### How we set the density of HfTiSi2Ge2 (F222) by changing the biaxial strain in the (001) plane

What we set out to find was the biaxial strain in the (001) plane that brought the density of HfTiSi2Ge2 (F222) to 7.58 g/cm³ within 0.03 g/cm³, using r2SCAN calculations in the unnamed code. Only the settings -2.4, -1.2, 0, +1.2 and +2.4 % are admissible for the calculations.

To begin with we ran at 0 %, and the result was 7.45 g/cm³.

At this point the value was too low. We knew that stretching a crystal usually lowers its density, so we moved to -2.4 %, which gave 7.75 g/cm³.

A straight line through the last two runs reached the target at about -1.0 %. The nearest setting available was -1.2 %, and it gave 7.60 g/cm³.

This result was close enough to the target of 7.58 g/cm³, and the search ended after three runs.